One at a time, 10 crystals of space group I4_1/amd are calculated with PBE in VASP until one shows a volume per atom of 19.87 Å³, within 0.70 Å³.

Already known for each candidate is the mean atomic mass, given in the following table.

| candidate | mean atomic mass (u) |
|---|---|
| VSi2 | 36 |
| RuOs2 | 161 |
| Sb | 122 |
| Ga | 70 |
| Nb | 93 |
| Ba | 137 |
| PbO2 | 80 |
| AlFe | 41 |
| Cu2H | 43 |
| SnC2 | 48 |

Among crystals of space group I4_1/amd, a higher mean atomic mass has mostly gone with a larger volume per atom in earlier results, and this guides the search.

Calculated first, Ba gives 60.45 Å³.

Next, because the value is too high, comes VSi2, whose mean atomic mass of 36 u is lower. Its result is 15.31 Å³.

Taking a straight line through the last two results, a mean atomic mass of about 46 u should meet the target. This makes SnC2, at 48 u, the next choice, and it gives 17.89 Å³.

Linear estimation from the last two results suggests a mean atomic mass of about 57 u. Nearest among those left is Ga, with 70 u, which gives 19.40 Å³.

Since this is within the tolerance of the target value, this crystal is the one that was looked for, found after four runs.